For InS (C2/m), the aim is a band gap of 0.455 eV within 0.008 eV, reached by varying the biaxial strain in the (010) plane. The runs use LDA (VWN) in FLEUR MaX-R8.1. The geometries used here come from an earlier relaxation with PBE+D3(BJ). Calculations are available only at the settings 0, +1, +2 and +3 %.

The search begins at 0 %, where the result is 0.611 eV.

The value from the first run, made at the end of the available range, is too high. The search accordingly moves to the settings that remain on one side, beginning with +1 %, which gives 0.558 eV.

By a linear estimate through the last two points, the target lies at about +2.9 %. The next run therefore uses +3 % and gives 0.453 eV.

This satisfies the tolerance, which concludes the search.